We look for the biaxial strain in its plane that gives GeSe (single layer) a band gap of 1.328 eV, within 0.020 eV, using MS2 calculations in GPAW 26.7.0. You may choose from -0.8, 0, +0.8 and +1.6 %, and no other settings are possible.

The search begins at 0 %, which gives 1.179 eV. With the result below the target and only one run done, the direction is unclear. A run at -0.8 % gives 1.008 eV.

Drawing a straight line through the last two results gives an estimate of about +0.70 %. We run at +0.8 %, the nearest available setting, and get 1.269 eV. That moved in the right direction, though not far enough. Going further, to +1.6 %, gives 1.332 eV. With this, the result is within the tolerance and we stop after four runs.